Selecting a crystal by density among crystals that contain tungsten

Here, 13 crystals that contain tungsten are candidates, and the task is to find one whose density is 7.3 g/cm³, within 0.3 g/cm³. Density is calculated for each in turn with PBEsol in ABINIT 10.8.3. Known values of mean atomic mass for all candidates are as follows.

```
candidate   structure  mean atomic mass (u)
TiAlWC          P-6m2                  67.7
WSiC2          P6_3mc                  59.0
TiAlWMo         F-43m                  88.7
Al5AgWMo       P4/mmm                  65.3
Cs2WCl6         Fm-3m                  73.6
WN           wurtzite                  98.9
ReW         CsCl type                 185.0
WMoC2            P3m1                  76.0
Zr3Ru2WSi3       Amm2                  82.7
AlCuWMo         F-43m                  92.6
KWN2F          P4/mmm                  54.0
BaSrZnWO6       F-43m                  57.0
W3GeO8           Immm                  62.7
```

Earlier results for crystals that contain tungsten show that those with a higher mean atomic mass mostly have a higher density, and this guides the choice.

The first candidate is W3GeO8, with a density of 9.8 g/cm³. Since the result is too high, KWN2F is chosen for its lower mean atomic mass (54.0 u). It gives 6.9 g/cm³. Using a straight line through the last two results, the target mean atomic mass is about 55.2 u. Among the remaining candidates BaSrZnWO6 is closest, at 57.0 u, and yields 7.4 g/cm³. This matches the target of 7.3 g/cm³ within the tolerance, and after three runs the crystal sought has been found.